### Tuning the transverse strain of WP2 (C2/m) by strain along [001] under uniaxial stress

We search for the strain along [001] under uniaxial stress that brings the transverse strain of WP2 (C2/m) to 0.816 %, with a tolerance of 0.070 %. Each run uses r2SCAN in VASP 6.6.1. Only the settings -2.4, -1.2, +1.2 and +2.4 % are available for runs.

The first run, at +2.4 %, gives −0.647 %. It is known that a crystal that is stretched in one direction usually shrinks across it. The value so far is too low, so the next run uses −1.2 %, with a result of 0.394 %. From the last two runs, a linear estimate gives roughly −2.7 %. The nearest setting is −2.4 %, with a result of 0.838 %. This falls within the tolerance. The search is complete after three runs.

Below, the runs described above are listed in the order they were made.

```
strain (%)	transverse strain (%)
2.4	-0.647
-1.2	0.394
-2.4	0.838
```